The aim is the biaxial strain in the (001) plane that brings the strain normal to the plane of ZrHClO (Pmm2) to 1.084 %, within 0.100 %. Calculations with PBE in SIESTA answer this. The accessible settings are limited to -1.6, -0.8, +0.8 and +1.6 %.

A first run at +0.8 % gives -0.472 %.

Because a crystal that is stretched in a plane usually gets thinner across it, a value that is too low calls for -1.6 %. This gives 1.101 %.

At -1.6 %, the result of 1.101 % meets the target. The search took two runs.